To find which of 10 crystals that contain strontium reaches an electronic permittivity of 4.8 (within 0.1), I ran PBE in VASP 6.6.1 on one candidate after another.

The table below lists the minimum direct gap of every candidate, as known from earlier calculations.

```
candidate      structure  minimum direct gap (eV)
Sr2Li2Mg2O5        P-3m1                     3.63
SrMgTi2O6           I4mm                     2.53
NaSr2LaTi4O12      P-42m                     1.85
Sr2MgMoO6           I4/m                     2.21
SrZr2PbO6           P4mm                     3.34
Sr2BrN              R-3m                     1.99
SrTe           rock salt                     2.49
Sr2TaGaO6           I4/m                     4.07
BaSrO2            P4/mmm                     2.28
BaSrZr2O6          I-42m                     3.49
```

Earlier results for crystals that contain strontium suggest that the electronic permittivity is mostly lower when the minimum direct gap is larger. That guided my choice.

The first run, on Sr2Li2Mg2O5, gives 3.6. To bring the value up, SrMgTi2O6 is chosen for its smaller minimum direct gap (2.53 eV). Result: 4.3. That is too low. The next candidate has a smaller minimum direct gap. It is Sr2BrN, at 1.99 eV, and it gives 5.0. Fitting a straight line to the last two results, the target should be at a minimum direct gap of roughly 2.14 eV. The closest remaining candidate is Sr2MgMoO6 (2.21 eV), which gives 4.8. This crystal is the one I was searching for.